Which of the crystals of space group Pmmm has the wanted density

PET-OMat-S calculations in UPET 0.3.1 are used to find, among 11 crystals of space group Pmmm, one with a density of 5.6 g/cm³. A result within 0.3 g/cm³ counts as a match. Candidates are calculated one by one. Known values of mean atomic mass for the candidates:

| candidate | mean atomic mass (u) |
|---|---|
| NiRhRu2 | 90.9 |
| ZrTa3C4 | 85.3 |
| MnFe2Ni5Pt4 | 103.4 |
| NiPtIr2 | 159.6 |
| AlCuIr | 94.2 |
| ZrHf3O8 | 62.9 |
| HfNbVIrO8 | 53.5 |
| ZrNb3Si4 | 60.3 |
| Ti2V2Si3Ge | 44.3 |
| CaAlAgAs2 | 65.0 |
| Mg3CdTe2Se2 | 74.8 |

Earlier data on crystals of space group Pmmm link the mean atomic mass to the density. A higher mean atomic mass there mostly means a higher density. This directs the search.

First candidate: ZrHf3O8, with a density of 9.5 g/cm³. Too high. Ti2V2Si3Ge is chosen next for its lower mean atomic mass of 44.3 u. The result is 5.2 g/cm³. Linear estimate from the last two results: mean atomic mass of about 46.0 u. Nearest remaining candidate: HfNbVIrO8, at 53.5 u. Result: 7.6 g/cm³. Search closed without a match after three runs. The results so far and the search rule put the wanted mean atomic mass between 44.3 u and 53.5 u. No untried candidate has a mean atomic mass in that interval. The closest result was that of Ti2V2Si3Ge, at 5.2 g/cm³.